The target is a density of 5.102 g/cm³ for CsI (CsCl type), within 0.060 g/cm³. The setting to vary is pressure. Each run uses PET-OMat-S in UPET. The settings at which a calculation may be performed are restricted to 0, 1.5, 3 and 4.5 GPa.

The first run is at 0 GPa. It gives 4.223 g/cm³. So far the result was too low. It is known that pressure raises the density. That pointed to 1.5 GPa as the next setting. The run gave 4.742 g/cm³.

A linear estimate puts the target near 2.5 GPa. The nearest setting available is 3 GPa. There the result is 5.113 g/cm³. The target is met within the tolerance. That ends the search after three runs.

The table shows each run in turn. The first row is the first run made.

| pressure (GPa) | density (g/cm³) |
|---|---|
| 0 | 4.223 |
| 1.5 | 4.742 |
| 3 | 5.113 |